Finding the biaxial strain in the (001) plane that gives Si3GeC2 (Cc) a chosen volume per atom

Which biaxial strain in the (001) plane gives Si3GeC2 (Cc) a volume per atom of 13.56 Å³, within 0.03 Å³? This is found by calculation, with CHGNet 0.3.0 in the chgnet package. The available settings are -2.4, -1.2, 0, +1.2 and +2.4 %, and no others.

The first run, at +1.2 %, gives 13.36 Å³.

The value so far is too low. Since stretching a crystal usually gives it more volume, the next setting is +2.4 %, on the side this points to. It gives 13.54 Å³.

This lies close enough to the target of 13.56 Å³, and the search stops after two runs.